## Matching a set minimum direct gap within a group of crystals that contain antimony

This search covers 8 crystals that contain antimony. The goal is a minimum direct gap of 0.5 eV, within 0.1 eV. Candidates are calculated one at a time with PBE+D3 in VASP. Before these calculations, all structures were relaxed with PBEsol.

The following table gives the known mean atomic mass of every candidate.

| candidate | mean atomic mass (u) |
|---|---|
| Sr2Ca2Sb2O (Imm2) | 74 |
| AlIn2Sb3 (Imm2) | 104 |
| AlGa2Sb3 (Imm2) | 89 |
| Al3Ga2Sb5 (C2) | 83 |
| CaSb2O6 (P-31m) | 42 |
| AlGaInSb3 (Imm2) | 96 |
| InAlSb2 (P3m1) | 96 |
| Sr3SbCl3 (Pm-3m) | 70 |

We know something about crystals that contain antimony from earlier results. When their mean atomic mass rises, their minimum direct gap mostly falls. So a candidate with a higher mean atomic mass likely has a smaller minimum direct gap.

We start with Al3Ga2Sb5. The result is 0.9 eV.

This is too high. So we pick a crystal with a higher mean atomic mass: AlGaInSb3, with 96 u. It gives 0.3 eV.

Draw a straight line through the last two points. It meets the target at a mean atomic mass of about 92 u. We take AlGa2Sb3, with 89 u, which gives 0.5 eV.

The value agrees with 0.5 eV within the tolerance. So this crystal is the one we wanted.